We look for the strain along [001] under uniaxial stress that brings the maximum zone-centre phonon frequency without LO shift of Cu3N (ReO3 type) to 830 cm⁻¹. A deviation of 8 cm⁻¹ is allowed. The method is AM05, in SIESTA 5.4.2. We can run the calculation at -3.6, -2.4, -1.2 and 0 % only.

Start at -2.4 %. The result is 783 cm⁻¹. This is too low. One run does not show which way to go. So a second run is made at 0 %. It gives 676 cm⁻¹. The last two runs give a straight line. It reaches the target at about -3.5 %. We run at -3.6 %, the nearest setting, and get 831 cm⁻¹. That is close enough. The search took three runs.

All runs described above are listed here in order.

```
strain (%),"max. phonon at Γ, no LO shift (cm⁻¹)"
-2.4,783
0,676
-3.6,831
```